The task here is to find the share of Os replaced by Ni that brings the density of AlOs (CsCl type) to 13.24 g/cm³, with a tolerance of 0.40 g/cm³. The answer comes from calculations with rSCAN using VASP 6.6.1. Calculations are available only at the following settings: 0, 25, 50, 75 and 100 %.

Our starting point is 100 %, which gives 6.09 g/cm³. Since the first run already sat at one end of the range of settings and its value was too low, the remaining candidates all lie on one side of it. Of these, 50 % comes next, and it gives 9.93 g/cm³.

A straight line through the last two runs reaches the target at about 7 %. The nearest available setting is 0 %, which gives 13.39 g/cm³. The search therefore ends after three runs, since the result is within the tolerance.

To summarize, the table that follows gives each run in turn, in the order in which they were made.

```
share replaced (%)  density (g/cm³)
100                            6.09
50                             9.93
0                             13.39
```